Finding the pressure that gives TiO2 (C2/m) a chosen lattice parameter b

For TiO2 (C2/m), the lattice parameter b depends on the pressure. The search seeks a lattice parameter b of 3.7220 Å, within 0.0020 Å. The calculations use the unnamed code with PBE. Runs can be made at 0, 2, 4 and 6 GPa only.

The search starts at 0 GPa. This gives 3.7555 Å. So far the value was too high. The search moved to 4 GPa because pressure usually shortens the lattice parameters. This run gave 3.7321 Å. A linear estimate from the last two runs puts the target near 5.7 GPa. The closest setting is 6 GPa, which gives 3.7211 Å. This is close enough to the target. The search took three runs in all.